# Surface energy of CoAg (WC type) as a function of thickness of a film with (11-20) faces

This search looks for the thickness of a film with (11-20) faces at which the surface energy of CoAg (WC type) comes to 1.172 J/m², to within 0.008 J/m². PBEsol calculations, run in Quantum ESPRESSO. We can compute at 5.3, 6.7, 8 and 9.3 Å, and at no setting in between.

First run at 6.7 Å gives 1.287 J/m². Result too high, direction unknown. At 5.3 Å: 1.342 J/m².

Wrong direction. Switching to 8 Å gives 1.203 J/m². Continuing past the last setting, 9.3 Å gives 1.176 J/m². Close enough to the target of 1.172 J/m². Search finished.

All runs described above are listed below in the order they were made.

| thickness (Å) | surface energy (J/m²) |
|---|---|
| 6.7 | 1.287 |
| 5.3 | 1.342 |
| 8 | 1.203 |
| 9.3 | 1.176 |